I search for the biaxial strain in its plane that gives Hf2Se3S (single layer) a band gap of 1.671 eV (tolerance 0.030 eV), calculating with HSE06@PBE in GPAW. Before these calculations I had relaxed all crystal structures with PBE. Runs are possible at 0, +1.5, +3 and +6 % only, so I have to work with those points.

Starting point: 0 %, giving 1.482 eV. My first run was at one end of the range of settings, and its value came out too low. That leaves only settings on one side, so I ran +1.5 % next. It gives 1.682 eV.

That is within the tolerance, so I stop here after two runs. For exactly 1.671 eV, interpolation between the runs gives a setting of about +1.42 %.